Adjusting the share of B replaced by Ga to reach a set maximum zone-centre vibration frequency in BP (zinc blende)

At which share of B replaced by Ga does the maximum zone-centre vibration frequency of BP (zinc blende) come to 360.97 cm⁻¹, within 20.00 cm⁻¹? This was determined from PBEsol calculations performed in VASP 6.6.1. Runs are available at 0, 25, 50, 75 and 100 % and at no other settings.

At 25 %, the initial run gave a value of 710.40 cm⁻¹.
With the value too high and only one run available, the direction was uncertain, so a second calculation was carried out at 0 %. It gave 810.38 cm⁻¹.
The value departed further from the target, so the search was reversed and a calculation at 75 % gave 588.44 cm⁻¹.
The value moved towards the target without reaching it. A further calculation at 100 % returned 359.05 cm⁻¹.
With this value inside the tolerance, the search was concluded.
By interpolation, the precise value of 360.97 cm⁻¹ corresponds to about 99.8 %.